## Selecting a crystal from crystals that contain barium by its volume per atom

The task is to identify, among 12 crystals that contain barium, a crystal whose volume per atom equals 27.5 Å³ within 0.6 Å³. Calculations are performed with MACE-MPA-0 in MACE 0.3.16 for one candidate at a time.

The table below gives the known mean atomic mass of all candidates.

```json
[
  {"candidate": "BaSrTiRuO6 (P4_2/mmc)", "mean atomic mass (u)": 47},
  {"candidate": "Ba3Nb2PbO9 (P-3m1)", "mean atomic mass (u)": 63},
  {"candidate": "BaMn2P2 (I4/mmm)", "mean atomic mass (u)": 62},
  {"candidate": "Ba2ScBiO6 (Fm-3m)", "mean atomic mass (u)": 62},
  {"candidate": "BaSrHf2O6 (Cmmm)", "mean atomic mass (u)": 68},
  {"candidate": "BaNaCePO6 (F-43m)", "mean atomic mass (u)": 43},
  {"candidate": "BaCa2Ti3O9 (Cmmm)", "mean atomic mass (u)": 34},
  {"candidate": "BaAu2O2 (I4_1/amd)", "mean atomic mass (u)": 113},
  {"candidate": "BaSrGa4 (Pmmm)", "mean atomic mass (u)": 84},
  {"candidate": "Ba2ZrPbO6 (Fm-3m)", "mean atomic mass (u)": 67},
  {"candidate": "BaSrZrTiO6 (Pmm2)", "mean atomic mass (u)": 46},
  {"candidate": "Ba3SrI4O2 (Cm)", "mean atomic mass (u)": 104}
]
```

For crystals that contain barium, earlier results indicate that a higher mean atomic mass mostly comes with a larger volume per atom, so the next candidate is picked accordingly.

We begin with BaSrTiRuO6, and the calculation gives 12.9 Å³. Since the result lies below the target, we turn to a crystal with a higher mean atomic mass, namely Ba3SrI4O2 at 104 u. It gives 36.2 Å³. The straight line through the last two results hits the target near 83 u in mean atomic mass. Of the crystals left, BaSrGa4 is nearest, with 84 u. It comes out at 27.7 Å³. Since the value falls inside the tolerance, the search ends here with this crystal as the one sought.